**Searching films with (10-10) faces for a chosen surface energy**

This example searches 9 films with (10-10) faces for a surface energy of 0.9 J/m², within 0.1 J/m². Using Quantum ESPRESSO 7.5 with PBE, we calculate the candidates one by one. Earlier calculations already give the mean nearest-neighbour distance of each candidate, as listed in the table below.

\begin{tabular}{lrrr}
\hline
candidate & crystal structure & film & mean nearest-neighbour distance (Å) \\
\hline
MnZnTe2(10-10) & P-3m1 & 14.2 Å & 2.810 \\
Zr2CN(10-10) & P-3m1 & 11.2 Å & 2.271 \\
CrSb(10-10) & NiAs type & 7.0 Å & 2.715 \\
Ti2O(10-10) & CdI2 type & 10.3 Å & 2.081 \\
ZrAlN2(10-10) & P-3m1 & 5.2 Å & 2.033 \\
NbAl2Ru3(10-10) & P-3m1 & 11.3 Å & 2.588 \\
Al3Cu2(10-10) & P-3m1 & 14.4 Å & 2.475 \\
LiAlO2(10-10) & R-3m & 8.2 Å & 1.874 \\
HfTi2N3(10-10) & P-3m1 & 8.0 Å & 2.033 \\
\hline
\end{tabular}

Earlier results for films with (10-10) faces show that those with a larger mean nearest-neighbour distance mostly have a lower surface energy, and this guides the choice of candidates.

Our first choice is MnZnTe2(10-10), and its surface energy turns out to be 0.2 J/m². As the value falls short of the target, a crystal with a smaller mean nearest-neighbour distance is chosen next. This is NbAl2Ru3(10-10), at 2.588 Å, and the result is 2.5 J/m². A linear estimate from the two most recent results suggests a mean nearest-neighbour distance of roughly 2.742 Å. The closest candidate left is CrSb(10-10), at 2.715 Å, which yields 0.9 J/m². This crystal therefore meets the target, and the search stops after three runs.